Finding the share of Fe replaced by Pd that sets the volume per atom of Fe2CoNi (P-6m2)

The target is a volume per atom of 13.21 Å³ for Fe2CoNi (P-6m2), with a tolerance of 0.06 Å³. The share of Fe replaced by Pd is varied, and each setting is calculated with PBE in VASP 6.6.1. Only the values 0, 33.3, 50, 83.3 and 100 % can be sampled in the calculations.

The first run, at 33.3 %, gives 12.07 Å³. Too low so far. To find the direction, a second run is made at 83.3 %, giving 13.07 Å³. The value moved toward the target but did not reach it. The next run goes further, to 100 %. It gives 13.38 Å³. The results for 83.3 % and 100 % lie on either side of the target of 13.21 Å³. These settings are neighbours. Neither is within the tolerance, so no setting fits. The nearest result is 13.07 Å³, from 83.3 %. Between the two, a straight line reaches the target at about 91 %.